Take BaTi2PbO6 (Fm-3m). We change its pressure until the volume per atom is 11.436 Å³, within 0.040 Å³. The calculations are PBEsol, done in Quantum ESPRESSO. There are runs at 0, 4, 8, 12 and 16 GPa. Those are the only settings we can use.

Start with 0 GPa. The value comes out at 12.324 Å³. The value came out too high. What we know is that pressure lowers the volume per atom. So 4 GPa is the sensible next step. It gives 12.074 Å³. Draw a straight line through the last two runs. It hits the target at about 14.2 GPa. The nearest setting we can use is 16 GPa, and it gives 11.453 Å³. This is close enough to 11.436 Å³. We are done, after three runs.